Target: a lattice parameter a of 3.51 Å ± 0.01 Å for LuTaO4 (P-4m2). Setting varied: pressure. Method: PET-OMat-S, run in UPET 0.3.1. Runs are possible only at the following settings: 0, 3, 6 and 12 GPa.

A first run at 0 GPa yields 3.56 Å. 6 GPa is chosen next, because the value is too high and pressure usually shortens the lattice parameters. It gives 3.54 Å. The last two runs give a linear estimate of about 15.0 GPa. At 12 GPa, the nearest available setting, the result is 3.51 Å. The target 3.51 Å is met within the tolerance, and the search ends.